# Which biaxial strain in the (001) plane brings CsO2 (I4/mmm) to the wanted volume per atom?

The task is to find the biaxial strain in the (001) plane that brings the volume per atom of CsO2 (I4/mmm) to 23.6 Å³, within 0.1 Å³. Calculations with SCAN in VASP answer it. We restrict the search to -2, -1, 0, +1 and +2 %, since the setup allows runs at these settings only.

We start at 0 % and get 22.8 Å³. The last run leaves the value too low. It is known that stretching a crystal usually gives it more volume. Accordingly, the next run takes +1 %, giving 23.2 Å³.

A straight line through the last two runs reaches the target at about +2.0 %. The nearest available setting is +2 %, and it gives 23.6 Å³. The value is close enough to 23.6 Å³, so no further runs follow.